# Search for the biaxial strain in the (001) plane that gives ZnSe (zinc blende) a target maximum zone-centre phonon frequency without LO shift

At which biaxial strain in the (001) plane does ZnSe (zinc blende) have a maximum zone-centre phonon frequency without LO shift of 213.0 cm⁻¹? A deviation of up to 0.6 cm⁻¹ is accepted. The search uses PBEsol calculations run in VASP. Runs are possible only at the following settings: -2, -1, 0, +1 and +2 %.

The first run is made at +1 %. It gives 207.0 cm⁻¹.

The result lies below the target. The direction of change is not yet known. A second run follows at -1 %. It gives 212.9 cm⁻¹.

This matches the target of 213.0 cm⁻¹ closely enough. The search ends.